Our question concerns TiSnPb2O6 (P4/mmm): for which pressure is its volume per atom equal to 12.63 Å³, within a tolerance of 0.02 Å³? We answer it by calculation, using UPET with PET-OMAD-S. The available settings are limited to 0, 2, 4 and 6 GPa, and the answer must be sought among these.

The first run, at 0 GPa, gives 12.79 Å³.

The current value is too high. From physics we expect the following: pressure lowers the volume per atom. Following this, we continue with 2 GPa and obtain 12.64 Å³.

This lies within the tolerance, and we stop the search at this point.